### Crystals of the CsCl type: selection by band gap

Candidates are drawn from 8 crystals of the CsCl type, and for each in turn the band gap is calculated with HSE06 in the unnamed plane-wave code. The aim is a value of 4.11 eV, within 0.20 eV.

The candidates and their known mean atomic masses are listed here.

```json
[
  {"candidate": "BaS", "mean atomic mass (u)": 84.7},
  {"candidate": "LiBr", "mean atomic mass (u)": 43.4},
  {"candidate": "AgF", "mean atomic mass (u)": 63.4},
  {"candidate": "CsCl", "mean atomic mass (u)": 84.2},
  {"candidate": "LaN", "mean atomic mass (u)": 76.5},
  {"candidate": "AgBr", "mean atomic mass (u)": 93.9},
  {"candidate": "PbSe", "mean atomic mass (u)": 143.1},
  {"candidate": "KCl", "mean atomic mass (u)": 37.3}
]
```

In earlier results for crystals of the CsCl type, those with a higher mean atomic mass have mostly shown a smaller band gap. The search makes use of this.

The first candidate is AgF, with a band gap of 1.39 eV.

The value lies below the target, so KCl, whose mean atomic mass of 37.3 u is lower, is calculated next, giving 6.23 eV.

Drawing a straight line through the two latest results gives a mean atomic mass of roughly 48.7 u. LiBr, with 43.4 u, is nearest among those remaining and returns 4.17 eV.

This crystal meets the target within the tolerance and is the one sought, found after three runs.